**Finding the biaxial strain in the (0001) plane at which Li2BrCl (P3m1) reaches a given minimum direct gap**

At which biaxial strain in the (0001) plane does Li2BrCl (P3m1) have a minimum direct gap of 7.760 eV, within 0.006 eV? The calculations below, done with G0W0@PBEsol in VASP 6.6.1, answer this. The crystal structures had been relaxed with PBEsol before these calculations. We can only run the calculations at -1, 0, +1 and +2 %.

At 0 %, the first run gives 7.719 eV.

Since the result is too low and a single run shows no direction, I ran +1 % next. It gives 7.758 eV.

The result is within the tolerance. The search is finished after two runs.